To determine the pressure at which MgTe (P4_2/mnm) attains a lattice parameter a of 7.77 Å, within 0.01 Å, a series of PET-MAD-S 1.6 calculations was carried out in UPET. Calculations are available only at 0, 0.5, 1 and 1.5 GPa, so the search is confined to these settings.

The search begins at 1.5 GPa, where the value is 7.67 Å. It is known that pressure usually shortens the lattice parameters. As the result so far was too low, the search continued with 1 GPa, yielding 7.72 Å.

According to a linear estimate from the last two runs, the target lies near 0.50 GPa. At 0.5 GPa, the nearest setting available, the calculation yields 7.77 Å. This lies within the tolerance, and the search ended there.